Screening crystals that contain zinc for a target volume per atom

This brief records a search among 11 crystals that contain zinc for a volume per atom of 21.0 Å³ (tolerance 0.7 Å³). Each candidate is calculated in turn with VASP 6.6.1 at the LDA level. Known values of mean atomic mass for the candidates are listed in the following table.

| candidate | structure | mean atomic mass (u) |
|---|---|---|
| Zn5Cd3S8 | Pm | 57.5 |
| ZnCdSe2 | P3m1 | 83.9 |
| Zn2AlGa2InO8 | Pm | 38.6 |
| MgZn2CdO4 | Pmm2 | 41.4 |
| Zn5CdTe6 | P3m1 | 100.4 |
| MgZn3Cd2Se6 | P31m | 76.6 |
| LiZnN | P4_2/mmc | 28.8 |
| RbZn2AsSe | I-4m2 | 74.0 |
| Zn3Be3FeCo | P-4m2 | 42.2 |
| MgZn2Te3 | Imm2 | 89.6 |
| MgZn2O3 | Imm2 | 33.8 |

Earlier results for crystals that contain zinc show that those with a higher mean atomic mass mostly also have a larger volume per atom. This relation guides the choice of the next candidate. The search starts with MgZn2Te3, and the result is 28.8 Å³. The last value being too high, Zn5Cd3S8 follows, with a lower mean atomic mass of 57.5 u. It returns 20.6 Å³. Since the value is sufficiently close to the target of 21.0 Å³, this is the crystal that was being looked for. The search required two runs.